A crystal with the wanted formation energy among crystals of space group R32

The aim is to find, among 11 crystals of space group R32, one with a formation energy of −0.983 eV/atom, within 0.100 eV/atom. We calculate the formation energy for one candidate at a time with WC in SIESTA. From earlier calculations, the candidates have the following values of volume per atom:

| candidate | volume per atom (Å³) |
|---|---|
| LaYAl2O6 | 10.5 |
| AlAg3O3 | 14.2 |
| Al5W | 15.3 |
| GaAg3O3 | 14.4 |
| Al5Mo | 15.3 |
| MgSiO3 | 8.8 |
| LiCuBi2O6 | 12.8 |
| ZnSiO3 | 9.0 |
| Ag3BO3 | 12.8 |
| CdSiO3 | 10.3 |
| Nb3V3Sn2 | 16.8 |

Since earlier results for crystals of space group R32 show a larger volume per atom mostly going with a higher formation energy, the search follows that pattern when choosing candidates. First up is MgSiO3. Its formation energy comes out at −2.745 eV/atom. The result is below the target, so the next candidate should have a larger volume per atom. LiCuBi2O6, with 12.8 Å³, comes out at −1.021 eV/atom. That matches the target of −0.983 eV/atom, so the search ends here.